Among 13 crystals that contain nickel, which one has a maximum atomic spin moment equal to 1.602 μB, to within 0.090 μB? We answer this by calculating the maximum atomic spin moment of candidates in turn, using WC in SIESTA. It should be borne in mind that the atomic positions and cell shapes come from a prior relaxation with PBEsol. The table below gives the density of states near the Fermi level of each candidate, taken from earlier calculations.

| candidate | DOS within 0.2 eV of the Fermi level (states/eV per atom) |
|---|---|
| Ni3Cu (Cmmm) | 1.318 |
| FeNi3 (R-3m) | 1.159 |
| CoNi6Pt (P4/mmm) | 1.419 |
| Fe2Ni5Pt (Cmmm) | 0.729 |
| CoNiPt2 (I-4m2) | 1.179 |
| NiPd (C2/m) | 1.510 |
| Co2Ni5 (Immm) | 1.254 |
| Fe2Co3Ni3 (Pmmm) | 0.805 |
| MnNi (CsCl type) | 0.752 |
| Mn2Fe2Ni3Pt (Amm2) | 0.899 |
| CoNi (P4/mmm) | 1.089 |
| Fe3Ni2Pd (C2/m) | 0.808 |
| FeNi2 (I4/mmm) | 0.775 |

In earlier results for crystals that contain nickel, those with a higher density of states near the Fermi level have mostly had a smaller maximum atomic spin moment, so we choose candidates with this in mind.

The first candidate is Mn2Fe2Ni3Pt, whose maximum atomic spin moment comes out at 3.090 μB.

The result is above the target. The next candidate should have a higher density of states near the Fermi level, and Ni3Cu, at 1.318 states/eV per atom, gives 0.502 μB.

The straight line through the last pair of results reaches the target at a density of states near the Fermi level of about 1.140 states/eV per atom. We therefore take FeNi3, whose density of states near the Fermi level is 1.159 states/eV per atom, and find 2.507 μB.

Drawing a straight line through the two most recent results, we expect the target near a density of states near the Fermi level of 1.231 states/eV per atom. The closest remaining candidate is Co2Ni5, at 1.254 states/eV per atom, which yields 1.630 μB.

This is the crystal that meets the target of 1.602 μB, and we stop after four runs.